## A crystal of specified maximum zone-centre phonon frequency without LO shift from crystals that contain barium

The 11 crystals that contain barium are searched for a maximum zone-centre phonon frequency without LO shift of 552.0 cm⁻¹, within 20.0 cm⁻¹, by calculating one candidate at a time with MACE-MPA-0 in MACE. The table lists the volume per atom of each candidate, as obtained in earlier calculations.

| candidate | volume per atom (Å³) |
|---|---|
| BaLa2HfO6 (R32) | 17.680 |
| BaSrZrTiO6 (Pmmm) | 13.864 |
| BaMgPt6O8 (Pm-3) | 12.680 |
| Ba2CeSnO6 (P4/mmm) | 16.236 |
| BaAlGe (P-6m2) | 28.488 |
| BaTiO3 (cubic perovskite) | 13.104 |
| BaCaNb2O6 (Imm2) | 13.538 |
| BaCaYPO6 (F-43m) | 12.652 |
| BaAl2P2 (P6_3/mmc) | 24.278 |
| BaCa3O (Pm-3m) | 30.052 |
| Ba2ZrSnSe6 (P4/mmm) | 30.404 |

The choice is guided by earlier results for crystals that contain barium: where the volume per atom is larger, the maximum zone-centre phonon frequency without LO shift is mostly lower.

Starting with BaCaYPO6 gives 719.7 cm⁻¹. This is too high, so a crystal with a larger volume per atom comes next: BaLa2HfO6, with 17.680 Å³. It gives 665.7 cm⁻¹. The last two results, joined by a straight line, reach the target at a volume per atom of about 28.267 Å³. Of the remaining crystals, BaAlGe with 28.488 Å³ is closest. It gives 283.3 cm⁻¹. Too low. Next is BaAl2P2, whose volume per atom is smaller at 24.278 Å³, giving 404.7 cm⁻¹. Search ended without a match after four runs. From the results and the search rule, the wanted crystal should have a volume per atom between 17.680 Å³ and 24.278 Å³, but no untried candidate falls in that range. Closest result: BaLa2HfO6, at 665.7 cm⁻¹.